Target: a volume per atom of 15.40 Å³ ± 0.03 Å³ for NbP (I4_1md), by adjusting the biaxial strain in the (001) plane. Calculations: PBEsol, VASP 6.6.1. Settings available for runs: -2, -1, 0, +1 and +2 %. Intermediate values are not covered.

A first run at +1 % yields 15.72 Å³.

Stretching a crystal usually gives it more volume. With the value so far too high, the search continues at -1 %, which yields 15.38 Å³. This meets the target of 15.40 Å³ within tolerance, and the search ends after two runs in total.